## ScNbFe4 (P-6m2): finding the pressure that gives the wanted density

The question here is which pressure gives ScNbFe4 (P-6m2) a density of 7.406 g/cm³, within 0.020 g/cm³. I calculated it with PBE in GPAW. The only settings available for runs are 0, 2.5, 5 and 7.5 GPa.

First run: 5 GPa, result 7.529 g/cm³.

The result so far is too high. Since pressure raises the density, I moved to 2.5 GPa, which gives 7.417 g/cm³. This meets the target of 7.406 g/cm³ within the tolerance, and I stopped after two runs.